Goal: find the share of Al replaced by Hg that brings the lattice parameter b of AlCu (C2/m) to 4.1276 Å, give or take 0.0050 Å. Method: PBEsol, code: the unnamed code. Only 0, 5, 10 and 20 % are available as settings for a run.

Starting point: 10 %, which gives 4.1189 Å. Below target. To learn which way the value moves, we run at 20 % as well and obtain 4.1427 Å. Between the neighbouring settings 10 % and 20 % the result passes through 4.1276 Å, but neither run lands within the tolerance. The nearest is 10 % with 4.1189 Å. A straight line between the two results puts the crossing at about 13.7 %. No setting is found.